Out of 13 crystals of three elements we seek one whose maximum zone-centre phonon frequency without LO shift is 332.94 cm⁻¹ to within 9.00 cm⁻¹, computing the maximum zone-centre phonon frequency without LO shift for one candidate at a time with Stillinger-Weber in LAMMPS 22 Jul 2025.

As a guide, the mean atomic mass of each candidate, already known, is listed in the following table.

```
candidate  structure  mean atomic mass (u)
CdHg3Te4       P-4m2                 153.1
Zn5Te4Se          Cm                  91.6
HgCdSe2          R3m                 117.7
Zn2TeSe          R3m                  84.3
Hg5Se4S        I-4m2                 135.1
ZnCd7Se8        P3m1                  92.8
Cd3HgS4         P3m1                  83.3
Hg4Te3Se       P-43m                 158.0
CdHg2S3         Imm2                 101.6
Hg3SeS2         P3m1                 124.1
Zn3HgSe4        P3m1                  89.1
ZnCd4S5         Imm2                  67.5
Zn7Se2S5       I-4m2                  55.4
```

In earlier results for crystals of three elements, those with a higher mean atomic mass mostly had a lower maximum zone-centre phonon frequency without LO shift. This trend is used to decide which candidate to try next.

The first run is for Zn5Te4Se and gives 304.85 cm⁻¹. Since the value is too low, the next crystal should have a lower mean atomic mass. The choice is Cd3HgS4, at 83.3 u, and it yields 378.79 cm⁻¹. From the last two points, a straight line suggests a mean atomic mass of about 88.4 u. Among those left, Zn3HgSe4 is closest at 89.1 u. Its result is 329.03 cm⁻¹. That is within the tolerance, so this is the crystal the search was meant to find.